# Which of the crystals of space group P3m1 has the wanted band gap

I wanted one of 12 crystals of space group P3m1 with a band gap of 3.10 eV, within 0.07 eV. The candidates were calculated one by one with PBE0@PBE in GPAW 26.7.0. For the geometries, I used structures that had already been relaxed with PBE, a different method.

Here are the candidates with their known mean atomic mass:

\begin{tabular}{lr}
\hline
candidate & mean atomic mass (u) \\
\hline
SiGe2 & 57.78 \\
MgCd2SeS2 & 65.37 \\
YAl2InN4 & 39.21 \\
LiYSO & 35.98 \\
AlInP2 & 50.94 \\
LiYTeO & 59.86 \\
Cd3HgSeS3 & 89.12 \\
Al2GaAsP2 & 43.43 \\
ZnPbSe2 & 107.63 \\
LiYSeO & 47.70 \\
Zn3HgSeS3 & 71.49 \\
MgCd3Se4 & 84.68 \\
\hline
\end{tabular}

For crystals of space group P3m1, earlier results suggest that those with a higher mean atomic mass mostly have a smaller band gap. That helps narrow down which candidate to try.

1. The first candidate is AlInP2, and its band gap comes out at 2.86 eV.
2. Since the result is below the target, I picked a crystal with a lower mean atomic mass, Al2GaAsP2 with 43.43 u, and got 2.54 eV.
3. Al2GaAsP2 went in the opposite direction to what the mean atomic mass suggested, so the mean atomic mass is only a rough guide. Since the result is below the target, I picked a crystal with a lower mean atomic mass, LiYSO with 35.98 u, and got 4.12 eV.
4. Drawing a straight line through the previous two points, the target should be near a mean atomic mass of 40.79 u. The nearest remaining candidate is YAl2InN4, at 39.21 u, which gives 3.12 eV.

It's within the tolerance, so this is the one. Total: four runs.